# Determining the biaxial strain in the (001) plane needed for a given volume per atom of Si (diamond)

In this example we ask at which biaxial strain in the (001) plane the volume per atom of Si (diamond) reaches 20.258 Å³, within 0.020 Å³. We answer the question with calculations using EDIP in LAMMPS 22 Jul 2025. The available settings are limited to -1, -0.5, 0, +0.5 and +1 %, and the answer must be sought among these.

We begin at +0.5 % and obtain 20.142 Å³. Our result is too low, and we use what is known to decide the next step. As stretching a crystal usually gives it more volume, the appropriate setting is +1 %. With it we obtain 20.263 Å³. This is within the tolerance of the target, so the search ends here after two runs. An interpolation between the runs suggests that the value of exactly 20.258 Å³ corresponds to roughly +0.979 %.